Search over biaxial strain in the (001) plane for a target volume per atom of KLaC2O6 (Cm)

For KLaC2O6 (Cm), the biaxial strain in the (001) plane is varied until the volume per atom is within 0.03 Å³ of 13.13 Å³. All runs use PBEsol in Quantum ESPRESSO 7.5. No runs are provided outside the set -1.5, 0, +1.5 and +3 %.

A first calculation at 0 % gives 13.34 Å³.

−1.5 % is chosen next. The value so far is too high, and stretching a crystal usually gives it more volume. The run with −1.5 % gives 13.13 Å³. This is within the tolerance, and the search ends.